This search covers 8 crystals of space group R3m that contain tin. The goal is a longitudinal speed of sound of 6.6 km/s, within 0.1 km/s. Each candidate is calculated in turn with PBE in VASP. The table below lists the mean nearest-neighbour distance of each candidate. These values come from earlier calculations.

```
candidate  mean nearest-neighbour distance (Å)
Si9Sn                                    2.384
TiGe2SnO6                                1.962
Si3SnC4                                  1.913
SnPbSeS                                  2.957
MgSnN2                                   2.065
Si6SnC                                   2.178
GeSnS2                                   2.681
Si6SnPb                                  2.466
```

Candidates are chosen with one trend in mind. In earlier results for crystals of space group R3m that contain tin, those with a larger mean nearest-neighbour distance mostly show a lower longitudinal speed of sound. Candidate one is SnPbSeS. Its calculated longitudinal speed of sound is 3.0 km/s. The last result is too low. A smaller mean nearest-neighbour distance should help, so Si9Sn (2.384 Å) is calculated. It gives 7.2 km/s. The linear estimate for the mean nearest-neighbour distance is about 2.466 Å. Of the remaining crystals, Si6SnPb is closest, at 2.466 Å. The value is 5.3 km/s. The search stops with no crystal found. To fit, a crystal would need a mean nearest-neighbour distance of at least 2.384 Å and at most 2.466 Å. This follows from the results of three runs and from the rule used to pick candidates. No remaining candidate has such a mean nearest-neighbour distance. The nearest value came from Si9Sn, which has 7.2 km/s.